Which of 10 crystals that contain thallium has an elastic constant C13 of 12.2 GPa, within 3.0 GPa? We calculate the elastic constant C13 one candidate at a time with PET-OMat-S in UPET 0.3.1. Earlier calculations provide the formation energy of each candidate, listed below.

| candidate | structure | formation energy (eV/atom) |
|---|---|---|
| GaTlSeS | P4/mmm | -0.236 |
| Tl3BrCl2 | P-6m2 | -1.092 |
| Mn2GaTlCo4 | R-3m | 0.054 |
| Mn3Zn2Tl | P4/mmm | 0.217 |
| TlGeI3 | R3m | -0.556 |
| GaTlTe2 | I4/mcm | -0.381 |
| Cr4GaTlC2 | P-6m2 | 0.015 |
| MnTl2CoCl6 | P-3m1 | -1.092 |
| Hf4Tl3 | P6/mmm | 0.197 |
| TlIr2Ge2 | P-3m1 | 0.091 |

The choice follows a trend from earlier results for crystals that contain thallium: where the formation energy is higher, the elastic constant C13 is mostly higher. For Mn3Zn2Tl, the first candidate, we get 56.2 GPa. The last value lies above the target, so the next candidate needs a lower formation energy. We choose GaTlTe2 (-0.381 eV/atom), which gives 10.4 GPa. This crystal is the one the search looks for, so it ends here.